A band gap of 4.35 eV, within 0.10 eV, is the target of this search among 12 crystals that contain gallium. For each candidate, the band gap is obtained from a separate r2SCANh calculation in VASP 6.6.1. The crystal structures used here had been relaxed beforehand with r2SCAN. The mean atomic mass of each candidate is already known and is listed in the following table.

| candidate | mean atomic mass (u) |
|---|---|
| ScGa11Ge6O30 (P1) | 36.0 |
| Ga2Ru (Fddd) | 80.2 |
| GaAlP2 (I-42d) | 39.7 |
| Sc2Ga3InN6 (P-3m1) | 41.5 |
| GaIn5As6 (Cm) | 91.1 |
| Ga3Ru (P4_2/mnm) | 77.6 |
| GaAlN2 (I-42d) | 31.2 |
| Al3Ga3Sb2As4 (Cm) | 69.4 |
| Ga3SbAs2 (Imm2) | 80.1 |
| Ga2In3As5 (C2) | 85.9 |
| AlGa5Sb2As4 (P1) | 76.6 |
| Ga2CuPS2 (I-4m2) | 49.7 |

Among crystals that contain gallium, earlier results show that the band gap is mostly smaller where the mean atomic mass is higher. The candidates are chosen with this in mind. The calculation of Al3Ga3Sb2As4 is carried out first and gives 1.58 eV. The last result falls short of the target. A candidate with a lower mean atomic mass is therefore calculated: ScGa11Ge6O30 (36.0 u), which yields 4.31 eV. This is within the tolerance around the target of 4.35 eV, so this crystal is the one sought. The search is ended after two runs.